In this exercise we ask at which pressure the lattice parameter a of HfTiPb2O6 (P4/mmm) reaches 4.05 Å, within 0.01 Å. We answer the question with PBE calculations in Quantum ESPRESSO. Keep in mind that runs are available only at 0, 2.5, 5 and 10 GPa, so the answer has to be one of these values.

As a starting point we take 0 GPa, and the result is 4.09 Å. Since the value is too high and pressure usually shortens the lattice parameters, there is no need to test settings on the other side. The next run, at 5 GPa, produces 4.05 Å. This meets the target of 4.05 Å within the tolerance, and the search is complete.